Target: an ionisation energy of 5.370 eV, with a tolerance of 0.090 eV. Candidates: 11 films with (11-20) faces. Each is calculated in turn with HSE06@PBE in GPAW. All structures used here come from a prior relaxation with PBE.

For each candidate, the band gap from earlier calculations is listed here.

```
candidate        crystal structure   film  band gap (eV)
ZnBeSe2(11-20)                P3m1  7.7 Å           3.61
MgO(11-20)                P6_3/mmc  8.8 Å           4.55
GaInN2(11-20)                  R3m  5.1 Å           1.41
CdS(11-20)                wurtzite  4.2 Å           3.23
InP(11-20)                wurtzite  4.2 Å           2.69
Al3Sb2As(11-20)               P3m1  6.4 Å           0.69
YAlO3(11-20)                  R-3c  8.0 Å           5.51
MgBe3O4(11-20)                P3m1  5.7 Å           5.75
B2PN(11-20)                   P3m1  7.2 Å           1.88
ZrSiC2(11-20)                  R3m  9.9 Å           1.50
GaAlP2(11-20)                  R3m  5.8 Å           1.21
```

Among films with (11-20) faces, a larger band gap has mostly gone with a higher ionisation energy in earlier results, and this guides which candidate we try. We start with GaAlP2(11-20). Its ionisation energy comes out as 6.025 eV. That result is too high, so a crystal with a smaller band gap comes next: Al3Sb2As(11-20), whose band gap is 0.69 eV. It gives 5.388 eV. That matches the target within the tolerance. This crystal is the one we were looking for.